Which of 11 crystals of four elements has a maximum zone-centre phonon frequency without LO shift of 292.7 cm⁻¹, within 20.0 cm⁻¹? The candidates are calculated one by one with PET-MAD-S 1.6 in UPET 0.3.1. The volume per atom of each candidate is known from earlier calculations and is listed below.

| candidate | structure | volume per atom (Å³) |
|---|---|---|
| PbSb2P2I2 | R3m | 29.30 |
| Hf3Si2GeN8 | Pm | 13.75 |
| Al3Ga3Sb5As | P3m1 | 28.09 |
| ZrTi2VSi4 | Pmm2 | 15.34 |
| AlGaIn2N4 | Cm | 13.16 |
| LuCuHgAs2 | P3m1 | 21.86 |
| Ti2NbVN4 | Cmmm | 9.59 |
| MgPbTeSe | Pmm2 | 31.01 |
| Mg2ZnHgTe4 | R3m | 32.83 |
| Ti4InSnC2 | P-6m2 | 14.99 |
| AlAuPt2F12 | P-1 | 12.90 |

Earlier results for crystals of four elements show that those with a larger volume per atom mostly have a lower maximum zone-centre phonon frequency without LO shift. This guides the choice of candidates.

For Ti4InSnC2, the first candidate, the calculated maximum zone-centre phonon frequency without LO shift is 591.9 cm⁻¹.

With the value too high, Al3Ga3Sb5As is chosen next for its larger volume per atom of 28.09 Å³. Its result is 337.6 cm⁻¹.

A straight line through the last two results puts the target at a volume per atom of about 30.40 Å³. MgPbTeSe comes nearest among those left, at 31.01 Å³. It gives 262.2 cm⁻¹.

A straight line through the last two results puts the target at a volume per atom of about 29.83 Å³. Of the remaining candidates, PbSb2P2I2 comes nearest (29.30 Å³), and it gives 285.3 cm⁻¹.

This crystal is the one looked for, and no further candidates need to be examined.